# Locating a crystal with a specified minimum optical phonon frequency among crystals of space group Imm2

Calculations with LDA in SIESTA were made, one candidate at a time, to find which of 15 crystals of space group Imm2 reached a minimum optical phonon frequency of 152 cm⁻¹, within 3 cm⁻¹.

Earlier calculations had provided the volume per atom for every candidate. These values are given in the following table.

| candidate | volume per atom (Å³) |
|---|---|
| TaNbBi2 | 22.22 |
| Cd4HgSe5 | 27.04 |
| Mg3Te2Se | 30.54 |
| WMo3S8 | 16.89 |
| ZnCd2Hg2Te5 | 32.30 |
| GaIn2Sb2As | 29.96 |
| Al2GaAs3 | 22.63 |
| Zn3Te2Se | 25.97 |
| GaIn2As2N | 21.15 |
| Ga3Sb2P | 25.15 |
| GaIn2As2P | 25.04 |
| NiPtMo | 13.21 |
| Cd4HgTe5 | 32.64 |
| Al2GaSb3 | 28.62 |
| ZnCd2Hg2Se5 | 26.69 |

For crystals of space group Imm2, a larger volume per atom had mostly coincided with a lower minimum optical phonon frequency in earlier results, so candidates were selected with this in mind.

The calculation for Cd4HgSe5, the first candidate, gave 21 cm⁻¹. The result was too low. A candidate with a smaller volume per atom was therefore chosen, NiPtMo at 13.21 Å³, and it gave 151 cm⁻¹. This crystal met the target within the tolerance, which concluded the search after two runs.